For CdSe (wurtzite), the task is to tune the pressure until the elastic constant C12 is 76 GPa to within 2 GPa. The calculations were done with PBEsol in VASP 6.6.1. The calculations can only be done at 0, 2, 4 and 6 GPa. Any answer has to come from that set.

Starting at 4 GPa, the result is 66 GPa. That's too low, and from one run there's no telling which way to go, so the second run is at 0 GPa. It gives 44 GPa.

Drawing a straight line through the last two results puts the target at roughly 5.8 GPa. The closest available setting, 6 GPa, gives 77 GPa. That sits within the tolerance of the target, so no further runs are needed. Total: three runs.